At which share of Pb replaced by Sn does the density of Pb (fcc) come to 7.446 g/cm³, within 0.200 g/cm³? Calculations with PET-OMAD-S in UPET are used to answer this. Only the settings 0, 25, 50, 75 and 100 % were available for the runs.

The search begins at 0 %, with a result of 11.446 g/cm³. A value above the target came from the very first run, which used an extreme setting. Only the settings on the opposite side are left, and 50 % is tried next, giving 9.601 g/cm³.

Further along in the same direction, the run at 75 % gives 8.561 g/cm³. That step was in the right direction yet too small. Going further, to 100 %, gives 7.493 g/cm³. That result lies close enough to 7.446 g/cm³, so no further run is needed.

Below, the runs are collected in the order in which they were performed.

| share replaced (%) | density (g/cm³) |
|---|---|
| 0 | 11.446 |
| 50 | 9.601 |
| 75 | 8.561 |
| 100 | 7.493 |